Among 8 crystals that contain cobalt, a crystal with a band gap of 2.87 eV, within 0.20 eV, was sought by calculating the band gap of one candidate after another with HSE03 in the unnamed plane-wave code. The underlying structures are those obtained from an earlier relaxation with PBEsol.

The candidates are listed below together with their known mean atomic masses.

```json
[
  {"candidate": "Co2SiGe (P2_1)", "mean atomic mass (u)": 55},
  {"candidate": "Co3O4 (Fd-3m)", "mean atomic mass (u)": 34},
  {"candidate": "LiCoO2 (R-3m)", "mean atomic mass (u)": 24},
  {"candidate": "Na2GaCoO4 (C2/m)", "mean atomic mass (u)": 30},
  {"candidate": "GaCo3Ge2 (P6/mmm)", "mean atomic mass (u)": 65},
  {"candidate": "Co2SeS (P-6m2)", "mean atomic mass (u)": 57},
  {"candidate": "LiNbCoO4 (P4_322)", "mean atomic mass (u)": 32},
  {"candidate": "Co3Se4 (C2/m)", "mean atomic mass (u)": 70}
]
```

Among crystals that contain cobalt, a higher mean atomic mass has in earlier results mostly gone with a smaller band gap, which served as a guide in choosing the next candidate.

The initial candidate, Co3Se4, has a calculated band gap of 0.00 eV.

Since the value falls short of the target, the next candidate is Co3O4, whose mean atomic mass is lower at 34 u. Its result is 2.88 eV.

Its result meets the target of 2.87 eV within the tolerance, which identifies it as the crystal sought.